Which of 12 crystals that contain cobalt has a Grüneisen parameter of 1.762, within 0.020? The Grüneisen parameter is calculated with PBEsol in VASP 6.6.1, one candidate at a time. We start from known values. The formation energy of each candidate has been calculated before, and the table shows the results.

```
candidate              formation energy (eV/atom)
AlCo (CsCl type)                           -0.631
ZrCoAs (half-Heusler)                      -0.942
CoSi (P2_13)                               -0.736
NaLi2Co3O6 (C2/m)                          -1.503
CoAsS (P2_13)                              -0.569
Na2LiCo3O6 (C2/m)                          -1.443
HfCo2Si2 (I4/mmm)                          -0.840
Co4Si3Ge (R3)                              -0.611
ScHfCo4Si4 (Cmmm)                          -0.849
NbCo2Ir (P4/mmm)                           -0.356
CoW2B2 (Immm)                              -0.526
Co2NiSi3 (P4/mmm)                          -0.491
```

Earlier calculations on crystals that contain cobalt show that the Grüneisen parameter mostly increases with the formation energy. This rule, which we apply only to crystals that contain cobalt, guides the choice. Starting with Co2NiSi3, we find a Grüneisen parameter of 2.678. The result is above the target. The next candidate should have a lower formation energy, so we take Na2LiCo3O6 (-1.443 eV/atom) and obtain 1.742. Since this crystal meets the target, the search is finished after two runs.